At which pressure does the longitudinal speed of sound of AlN (wurtzite) come to 10.69 km/s, within a tolerance of 0.03 km/s? To answer this, a series of PBEsol calculations was run in VASP. Calculations are available only at 0, 5, 10, 15 and 20 GPa, so the answer can be given only in terms of these settings.

A first calculation at 0 GPa gives a value of 10.55 km/s. The opening run used a setting at the limit of the range, and its value turned out to be too low. This left only one side of the range open, so the search moved on to 5 GPa, where the value was 10.70 km/s. No further calculation is required, as this result already lies within the tolerance. If one interpolates between the runs, exactly 10.69 km/s is expected at about 4.67 GPa.